Among 12 crystals that contain gallium, the aim was to find one whose band gap is 0.54 eV, give or take 0.10 eV. Each candidate was calculated in turn with SCAN, using GPAW. For the geometries, I used structures that had been relaxed with PBE beforehand. Here are the candidates with their mean atomic mass, which we already know:

```
candidate           mean atomic mass (u)
Al2GaInSb4 (Pm)                       91
Al5GaN6 (P31m)                        24
Ga10SbAsP8 (Pm)                       57
GaIn3Br3 (Pm-3m)                      93
Al2GaAs2P (Imm2)                      51
GaInAsP (P3m1)                        73
AlGa2P3 (Imm2)                        43
AlGa2InO6 (Cm)                        38
Sc2GaPt (Heusler)                     89
GaNiCuAu (F-43m)                      97
AlGaIn2Sb4 (P-42m)                   102
AlGaSe3 (R32)                         67
```

Past results for crystals that contain gallium show the mean atomic mass and band gap moving in opposite directions for the most part, with a higher mean atomic mass generally meaning a smaller band gap. That shaped the order of the search.

I started with AlGa2P3, which came out at 1.97 eV.

Since the result is above the target, I picked GaInAsP, whose mean atomic mass is higher, at 73 u. It came out at 0.36 eV.

Going by a straight line through the last two results, the target should lie at a mean atomic mass near 70 u. I chose AlGaSe3 (67 u), the closest of those not yet tried, and got 0.24 eV.

AlGaSe3 went the wrong way, contrary to the rule of thumb, which shows that the mean atomic mass is not the whole story. Being below the target, this pointed towards a lower mean atomic mass, so I took Ga10SbAsP8 next, with a mean atomic mass of 57 u, and got 0.57 eV.

This crystal fits the target, so no further candidates needed checking.